At which biaxial strain in the (001) plane does the density of Ta3NbO10 (Amm2) reach 5.266 g/cm³? A deviation of 0.010 g/cm³ is allowed. The runs use SevenNet-l3i5 in SevenNet. The settings at which a calculation may be performed are restricted to -1.6, -0.8, 0, +0.8 and +1.6 %.

Start at +1.6 %. The result is 5.162 g/cm³. So far the result was too low. It is known that stretching a crystal usually lowers its density. That pointed to +0.8 % as the next setting. The run gave 5.216 g/cm³. A linear estimate from the last two runs points to about +0.06 %. The run at 0 % is the nearest possible. Its value is 5.270 g/cm³. This result is within the tolerance. In total the search used three runs.